Which of 15 crystals that contain germanium has a transverse speed of sound of 3.39 km/s, within 0.10 km/s? Candidates were calculated one at a time using MACE-MPA-0 in MACE. Previously calculated mean nearest-neighbour distances of the candidates are listed below.

```
candidate	mean nearest-neighbour distance (Å)
ZnNi12Ge3 (Im-3m)	2.52
SiGe5N8 (I-4)	1.82
Ta2NbSi4Ge2 (C2)	2.62
HfSiGe2O8 (P-1)	1.86
TiSi2GeO8 (C2)	1.66
Fe3Ge (Cu3Au type)	2.58
Ge7C (Cm)	2.24
GeSnTeS (R3m)	2.80
Cd2SiGeO6 (R3)	1.91
Ge2SnN4 (I-42d)	1.90
HfGe2SnO8 (I-4)	1.85
GeC3 (P-4m2)	1.72
SiGe7 (P-43m)	2.44
Zn3Ag3GeSn (Pm)	2.78
Si7Ge7SnC (R3m)	2.28
```

For crystals that contain germanium, earlier results indicated that the transverse speed of sound was mostly lower where the mean nearest-neighbour distance was larger. The search made use of this.

A first calculation for Cd2SiGeO6 returned 2.96 km/s.

The value was below the target. GeC3 followed, with a smaller mean nearest-neighbour distance of 1.72 Å, and yielded 5.52 km/s.

A straight-line estimate through the two latest results pointed to a mean nearest-neighbour distance near 1.88 Å. Among the candidates left, HfSiGe2O8 (1.86 Å) was closest. Its result was 4.37 km/s.

Drawing a straight line through the last two points gave a mean nearest-neighbour distance of about 1.98 Å. Ge2SnN4, with 1.90 Å, was nearest among those left and yielded 3.35 km/s.

The requirement was met, and no further crystals were examined.